Which of 11 crystals that contain tantalum has a shear modulus of 179 GPa, within 4 GPa? The shear modulus is calculated with PET-OMat-S in UPET 0.3.1, one candidate at a time.

Earlier calculations have already determined the formation energy of each candidate. These values are listed here.

\begin{tabular}{lr}
\hline
candidate & formation energy (eV/atom) \\
\hline
TiTa2C2 (R-3m) & -0.7587 \\
TaIrRuGe (P4mm) & -0.3364 \\
HfTa2Si9C12 (P31m) & -0.0876 \\
Ta3Si5Ge (C2) & -0.4156 \\
TiTaCoRu (Pmmm) & -0.3884 \\
Ta2Nb3V2C7 (R3m) & -0.5165 \\
TaNb3C4 (C2/m) & -0.5552 \\
TiTaNbC3 (P-3m1) & -0.7132 \\
TaWMoC2 (R3m) & -0.1589 \\
Ta3Si4Ge2 (C2) & -0.3663 \\
Ta2Al5Rh (P4/mmm) & -0.2718 \\
\hline
\end{tabular}

For crystals that contain tantalum, earlier results suggest that a higher formation energy usually comes with a lower shear modulus, so the choice follows that trend.

The first candidate is Ta3Si4Ge2. Its shear modulus comes out as 116 GPa.

The value is too low. Moving to a lower formation energy, we calculate TiTaNbC3, whose formation energy is -0.7132 eV/atom, and obtain 177 GPa.

This crystal is the one sought, and the search ends.